Picking a crystal from crystals of space group P312 that contain oxygen by its band gap

Which of 10 crystals of space group P312 that contain oxygen has a band gap of 4.761 eV, within 0.200 eV? To find out, the band gap is calculated with r2SCAN in VASP, one candidate at a time. The structures themselves were not optimized in this step but had already been relaxed with PBE.

The following table gives the known mean atomic mass for every candidate.

| candidate | mean atomic mass (u) |
|---|---|
| LuTiTeO6 | 49.60 |
| LaTiTaO6 | 51.52 |
| LuTiSeO6 | 44.20 |
| LaTiBiO6 | 54.64 |
| LiNiClO6 | 21.90 |
| PbSbAsO6 | 55.54 |
| LaTiSbO6 | 44.95 |
| LaTiSO6 | 34.98 |
| LaTiAsO6 | 39.74 |
| LaZrTaO6 | 56.34 |

Past results for crystals of space group P312 that contain oxygen suggest that a higher mean atomic mass mostly comes with a larger band gap. The search leans on that tendency when picking candidates.

The first candidate is LuTiSeO6, and its band gap comes out at 0.000 eV. That is too low, so the next candidate should have a higher mean atomic mass: LaZrTaO6, with 56.34 u. It gives 4.636 eV. This result is close enough to the target of 4.761 eV, which makes this crystal the one sought.